We sought, among 12 crystals that contain titanium, a crystal with a maximum zone-centre phonon frequency without LO shift of 255.29 cm⁻¹, within 20.00 cm⁻¹. The maximum zone-centre phonon frequency without LO shift was calculated for one candidate at a time with PET-OMat-S in UPET. The following table gives the known mean atomic mass for every candidate.

```
candidate	mean atomic mass (u)
MgTiO3 (R3c)	24.0
HfTiCuAs3 (Pmm2)	85.8
Ti5Al10Rh (P4mm)	38.3
Ti2VCo2Ge (P-6m2)	56.2
TiAlCN (P4/mmm)	25.2
Ti2Ru2CN (I-4m2)	54.0
TiTaAl2 (P4/mmm)	70.7
TiAl6Mo (P4/mmm)	38.2
TiNi4Ge3 (Im-3m)	62.6
BaTiO3 (Amm2)	46.6
TiVMoN3 (P3m1)	39.5
Hf2TiNbO8 (Cmm2)	52.1
```

For crystals that contain titanium, earlier calculations indicate that the maximum zone-centre phonon frequency without LO shift is mostly lower where the mean atomic mass is higher. This relation informed the order in which candidates were examined. Starting with TiVMoN3, the calculated maximum zone-centre phonon frequency without LO shift is 581.34 cm⁻¹. Since the result is too high, a candidate with a higher mean atomic mass was selected, namely TiTaAl2 (70.7 u), which gives 304.93 cm⁻¹. This is too high, so a crystal with a higher mean atomic mass was chosen next: HfTiCuAs3, with a mean atomic mass of 85.8 u. It gives 248.62 cm⁻¹. At 248.62 cm⁻¹, HfTiCuAs3 fulfils the target of 255.29 cm⁻¹, and the search ends after three runs.